Using revPBE+D3(BJ) in CP2K, the pressure was adjusted from run to run to bring the lattice parameter c of Al2AsP (R3m) to 18.8806 Å, within 0.0200 Å. The available settings are limited to 0, 1.5, 3 and 6 GPa.

At 0 GPa, the starting point, the result is 19.0891 Å.
The current value is too high, and pressure usually shortens the lattice parameters. The search therefore continued with 3 GPa, which produced 18.8794 Å.
This is within the tolerance of the target, so the search ends here.